Runs with PET-OMat-S in UPET 0.3.1 determine the biaxial strain in the (0001) plane at which ScInN2 (R-3m) has a mean nearest-neighbour distance of 2.2486 Å, within 0.0020 Å. Runs are possible at -3.6, -2.4, -1.2 and 0 % only.

The first run, at 0 %, gives 2.2881 Å. The value so far is too high. Since stretching a crystal usually moves its atoms apart, the search moves to -1.2 %, which gives 2.2747 Å. A straight line through the two latest results meets the target near -3.5 %. The closest available setting is -3.6 %, which gives 2.2480 Å. The value falls within the tolerance of the target, which ends the search.